Question: which of 14 crystals that contain aluminium has a band gap of 5.1 eV, within 0.2 eV? The band gap is calculated with PBE in SIESTA, one candidate at a time. The geometries come from a prior relaxation with PBEsol.

Already known for every candidate is its mean atomic mass:

```json
[
  {"candidate": "AlAgPt3O8", "structure": "R3m", "mean atomic mass (u)": 65.2},
  {"candidate": "La2ScAlO6", "structure": "I4/m", "mean atomic mass (u)": 44.6},
  {"candidate": "Sc2Al2InN5", "structure": "C2/m", "mean atomic mass (u)": 32.9},
  {"candidate": "Al3BP3N", "structure": "Amm2", "mean atomic mass (u)": 24.8},
  {"candidate": "YAl3O6", "structure": "R3", "mean atomic mass (u)": 26.6},
  {"candidate": "Ta2AlGa", "structure": "Pmmm", "mean atomic mass (u)": 114.7},
  {"candidate": "Al5Ga", "structure": "C2/m", "mean atomic mass (u)": 34.1},
  {"candidate": "NaAlH2CO5", "structure": "Imma", "mean atomic mass (u)": 14.4},
  {"candidate": "AlGa2InAs4", "structure": "P-4m2", "mean atomic mass (u)": 72.6},
  {"candidate": "AlGa7N8", "structure": "P3m1", "mean atomic mass (u)": 39.2},
  {"candidate": "ScAlGa2N4", "structure": "P-42m", "mean atomic mass (u)": 33.4},
  {"candidate": "GaAlN2", "structure": "Pm", "mean atomic mass (u)": 31.2},
  {"candidate": "AlIn7Sb5P3", "structure": "P3m1", "mean atomic mass (u)": 95.8},
  {"candidate": "Al2Ga2SbAs3", "structure": "C2", "mean atomic mass (u)": 67.5}
]
```

Earlier results for crystals that contain aluminium show that those with a higher mean atomic mass mostly have a smaller band gap. This guides the choice. Starting with AlAgPt3O8, the calculation gives 1.1 eV. The value falls short of the target, so the choice moves to a lower mean atomic mass. NaAlH2CO5 (14.4 u) gives 5.1 eV. With this result the target 5.1 eV is met, and this crystal is the answer.